The aim here is to find the shear strain between [0001] and [1-100] that gives ZnTe (P6_422) a minimum optical phonon frequency of 47.11 cm⁻¹, within 0.60 cm⁻¹. I ran the calculations with PBEsol in VASP. The settings are limited to 0, +2.25, +4.5 and +6.75 %, so any run has to use one of them.

At 0 %, the first run gave 53.25 cm⁻¹.

My first run used a setting at one end of the available range, and its value was already too high. That left only the settings on one side, so I ran +2.25 % next, which gave 47.32 cm⁻¹. Since this lies within the tolerance, no further runs were needed. The search took two runs in total.